# Searching crystals of space group P-3m1 for one with a wanted maximum zone-centre phonon frequency without LO shift

Finding which of the 12 crystals of space group P-3m1 has a maximum zone-centre phonon frequency without LO shift of 569 cm⁻¹, within 20 cm⁻¹, meant calculating the candidates one after the other, which I did with PET-OMat-S in UPET.

The mean atomic mass, which did not need calculating, is given for each candidate in the table below.

```
candidate    mean atomic mass (u)
CrMo5N6                     51.32
Li2MnN2                     19.37
PdPtTe2                    139.18
CoRh                        80.92
Ni6Cu2PdSn3                 78.48
Ni3PdSi2                    56.44
NbCrSi4N6                   28.44
BaSrIn4Sb4                 117.13
Y2InN3                      55.78
GaInCu2O4                   46.95
VCo2Si6                     37.48
Y2SeO2                      57.76
```

Earlier results for crystals of space group P-3m1 show that those with a higher mean atomic mass mostly have a lower maximum zone-centre phonon frequency without LO shift, and I used this to guide the choice.

1. The first candidate was BaSrIn4Sb4, with a maximum zone-centre phonon frequency without LO shift of 172 cm⁻¹.
2. Being too low, the result pointed to a crystal with a lower mean atomic mass. That was GaInCu2O4, at 46.95 u, with a result of 690 cm⁻¹.
3. On a straight line through the previous two points the target falls at a mean atomic mass of about 63.34 u. Taking the nearest candidate left, Y2SeO2 (57.76 u), gave 443 cm⁻¹.
4. A linear estimate from the last two results gives a mean atomic mass of roughly 52.25 u, so I took CrMo5N6, the nearest of those left at 51.32 u, and got 560 cm⁻¹.

This is therefore the crystal the search was meant to find, reached after four runs.